Among 9 films with (010) faces, one with an electron affinity of 1.1 eV (within 0.1 eV) is sought. Candidates are calculated one after the other with r2SCAN+D4 in the unnamed code.

The following table lists the previously calculated band gap of each candidate.

```
candidate,crystal structure,film,band gap (eV)
ZnCd3O4(010),C2/m,4.9 Å,0.2
AlGaIn2P4(010),Cm,10.1 Å,1.4
AlGaAsP(010),Cm,11.8 Å,1.4
ZnBe3TeSe2S(010),Cm,3.8 Å,2.3
Ga4CdBi4S(010),R3m,6.6 Å,0.4
SrZnO2(010),Pnma,6.6 Å,2.1
CsCN(010),Amm2,11.5 Å,4.9
Mg2Zn3Te5(010),R3m,4.4 Å,3.2
Li3Al2GaO6(010),C2/m,4.3 Å,3.1
```

Since earlier results for films with (010) faces show that a smaller electron affinity is mostly found together with a larger band gap, the candidates were chosen accordingly. The first candidate is Mg2Zn3Te5(010), for which an electron affinity of 2.7 eV is obtained. This is too high, so a crystal with a larger band gap is taken next: CsCN(010), with a band gap of 4.9 eV. It gives 1.1 eV. This crystal is thus the one that was sought, found after two runs.